**Which pressure gives BaPbSO2 (P4/mmm) the wanted lattice parameter c**

The task for BaPbSO2 (P4/mmm) is to find the pressure that brings its lattice parameter c to 5.2394 Å, within 0.0070 Å, using PBE calculations in VASP. Of all possible settings, only 0, 1.5, 3 and 4.5 GPa can be used in a run.

The search starts at 4.5 GPa, which gives 5.1033 Å. Current result is too low, and pressure usually shortens the lattice parameters. That points to 3 GPa, which comes out at 5.1430 Å. Drawing a straight line through the two latest results puts the target at about -0.6 GPa, so 0 GPa is used as the nearest available setting. Result: 5.2380 Å. This meets the tolerance. Search finished.

Runs so far, in chronological order:

```
pressure (GPa)   c (Å)
4.5             5.1033
3               5.1430
0               5.2380
```